The task is to find a crystal with a volume per atom of 28.2 Å³ among 11 crystals that contain antimony. A result within 0.7 Å³ counts. We run WC in SIESTA, one candidate at a time. We already know the mean atomic mass for every candidate. Here it is:

| candidate | structure | mean atomic mass (u) |
|---|---|---|
| Ni6SbSe2 | I4mm | 70 |
| In5Sb4As | R3m | 114 |
| Al4B4Sb5As3 | P3m1 | 62 |
| InSb2P3 | P-6m2 | 75 |
| CdSb | Pbca | 117 |
| Cu7Ag2Sn2Sb | P3m1 | 85 |
| Ga2In3Sb4As | R3m | 105 |
| GaSb | wurtzite | 96 |
| Zn3Sb2 | Pn-3m | 88 |
| Pt4Bi7Sb | R3 | 197 |
| PbSb2O6 | P-31m | 61 |

In earlier results for crystals that contain antimony, mean atomic mass and volume per atom mostly rise together. So we pick candidates by their mean atomic mass.

We start with PbSb2O6. The result is 15.1 Å³.

With the result below the target, the search moved to CdSb, whose mean atomic mass is higher at 117 u, and obtained 28.6 Å³.

This crystal is the one we were looking for.